Searching crystals of 5 elements for a target formation energy

The target is a formation energy of −2.050 eV/atom, with a tolerance of 0.070 eV/atom. We compute candidates from 8 crystals of 5 elements one after the other, using PBEsol in VASP 6.6.1.

For each candidate we already know the mean atomic mass, given below:

```
candidate      structure  mean atomic mass (u)
SrCaSnPbO6           I-4                    55
SnPbSb2Cl2O4        Amm2                    70
BaSr2TiWO8           R3m                    52
TaNbW2C2N2          Pmm2                    87
Mn2NiCuBiSb        P-4m2                    94
CdCu2SnSe2S2          Pc                    73
Cs2Pb2IBr2Cl3       Pmm2                   107
ZnCoCu4Pb2Se8       Amm2                    89
```

Earlier results indicate that, among crystals of 5 elements, the formation energy is mostly higher when the mean atomic mass is higher. We let this guide the search.

We begin with Mn2NiCuBiSb and find 0.099 eV/atom. Too high. Next comes BaSr2TiWO8, with a lower mean atomic mass of 52 u. We obtain −2.880 eV/atom. From a linear estimate through the last two points, the target lies at a mean atomic mass of about 64 u. SnPbSb2Cl2O4, at 70 u, comes closest and returns −1.359 eV/atom. To lower the result, we pick SrCaSnPbO6, whose mean atomic mass is lower at 55 u. The calculation gives −2.041 eV/atom. The result lies within the tolerance. We take this crystal as the answer and end the search.